We want to find the strain along [100] under uniaxial stress at which TiVO4 (P2_1/c) has a volume per atom of 10.47 Å³, within 0.01 Å³. The runs are done with PET-OMat-S in UPET. Keep in mind that calculations are available only at -2.4, -1.6, -0.8 and 0 %, so the answer has to be one of these settings.

Starting at 0 %, we find 10.50 Å³. So far the result is too high. Recall that stretching a crystal usually gives it more volume. Following that, we try -1.6 % next and obtain 10.44 Å³. A straight line through the last two runs reaches the target at about -0.80 %. The nearest available setting is -0.8 %, which gives 10.47 Å³. That is close enough to the target of 10.47 Å³, and the search ends after three runs.

The table below lists all runs described above, in the order in which they were made.

\begin{tabular}{lr}
\hline
strain (\%) & volume per atom (Å³) \\
\hline
0 & 10.50 \\
-1.6 & 10.44 \\
-0.8 & 10.47 \\
\hline
\end{tabular}